Here the goal is a band gap of 1.19 eV for WMoS4 (Pmma), within 0.01 eV, and the setting to vary is pressure. All runs use HSE06 in VASP. For the structures themselves, a prior relaxation with PBE+D3(BJ) was used. Settings other than 0, 1, 2, 3 and 4 GPa could not be run, so only those values are covered.

At 3 GPa, the first calculation comes out at 1.13 eV. That is too low, and one run doesn't show which way to go, so the second run is at 4 GPa. It gives 1.08 eV.

Drawing a straight line through the last two points puts the target near 1.8 GPa. At 2 GPa, the closest setting available, the result is 1.19 eV. Close enough: the result is within tolerance, and three runs were needed in total.